**A target volume per atom among crystals that contain cadmium**

One candidate at a time, the volume per atom of 14 crystals that contain cadmium is calculated with r2SCAN in VASP 6.6.1 until one comes to 13.46 Å³ within 0.90 Å³.

The table gives the known mean atomic mass for every candidate.

| candidate | mean atomic mass (u) |
|---|---|
| In4CdP4Se (R3m) | 77.5 |
| Mg2Zn3Cd3O8 (Pm) | 44.4 |
| Mg3Zn2Cd3O8 (Pmm2) | 41.8 |
| CdSe (wurtzite) | 95.7 |
| ZnCdSnO4 (Pmma) | 51.5 |
| Cd3Bi2 (Pn-3m) | 151.0 |
| Zn3CdTe2Se2 (Pm) | 90.2 |
| Cs2CdCl4 (I4/mmm) | 74.3 |
| MgCdGePbO6 (R3) | 51.3 |
| V2CdO6 (Fm-3m) | 34.5 |
| ZnCdSi2As4 (I-4) | 66.7 |
| Zn5CdS6 (P3m1) | 52.6 |
| Sr3Cd2O5 (Immm) | 56.8 |
| ScCdGe (P6_3mc) | 76.7 |

Among crystals that contain cadmium, a higher mean atomic mass has mostly gone with a larger volume per atom in earlier results. The choice follows this. First comes CdSe. Its volume per atom is 28.93 Å³. The last result is too high, so a crystal with a lower mean atomic mass comes next: Mg3Zn2Cd3O8, at 41.8 u. It gives 10.93 Å³. A straight line through the last two results puts the target at a mean atomic mass of about 49.4 u. Of those left, MgCdGePbO6 comes nearest (51.3 u) and gives 11.58 Å³. A linear estimate from the last two results places the target near a mean atomic mass of 78.8 u. The closest remaining candidate is In4CdP4Se, at 77.5 u, which gives 26.31 Å³. Drawing a straight line through the last two points gives a mean atomic mass of roughly 54.6 u. Nearest among the rest is Zn5CdS6 (52.6 u), yielding 20.46 Å³. Too high, so the search moves to a lower mean atomic mass and takes ZnCdSnO4, with 51.5 u. The result is 12.92 Å³. This crystal is the one sought, and the search ends.